Finding the biaxial strain in the (0001) plane at which Na2TaNbO6 (R3) reaches a wanted in-plane stress

We look for the biaxial strain in the (0001) plane at which Na2TaNbO6 (R3) has an in-plane stress of −4.36 GPa (to within 0.70 GPa), using PBE in CP2K 2026.2. Runs can be performed at -3, -1.5, +1.5 and +3 %, but not at any intermediate setting.

The first calculation, at −3 %, yields −8.68 GPa. Because more stretching needs more tensile stress, a value that is too low points toward −1.5 %. That run gives −4.27 GPa. This is within the tolerance, so the search ends here after two runs.